A bulk modulus to order: picking from crystals of space group C2/m

Among 10 crystals of space group C2/m, we look for one whose bulk modulus is 67 GPa, give or take 4 GPa, using PBEsol in the unnamed code to calculate one candidate after another.

Each candidate's volume per atom has been calculated before. The values are as follows.

| candidate | volume per atom (Å³) |
|---|---|
| TlCu7O4 | 14.12 |
| ZnAlIr4B4 | 11.08 |
| Ca2LaTaO6 | 14.07 |
| CdPbS2 | 22.66 |
| Ba3MoO6 | 16.46 |
| Ca6Ge2SO | 23.74 |
| Y2Si2S7 | 23.72 |
| NaIn3Ag2S6 | 19.62 |
| Pb7Te2S5 | 27.77 |
| Si3Ge | 20.64 |

Among crystals of space group C2/m, a larger volume per atom has mostly gone with a lower bulk modulus in earlier results, and the search uses this to pick candidates.

For Si3Ge, the first candidate, the result is 88 GPa.

The result is too high. Aiming lower, we pick a candidate with a larger volume per atom, namely CdPbS2 with 22.66 Å³, and obtain 67 GPa.

That is close enough to the target to end the search, after two runs, with this crystal.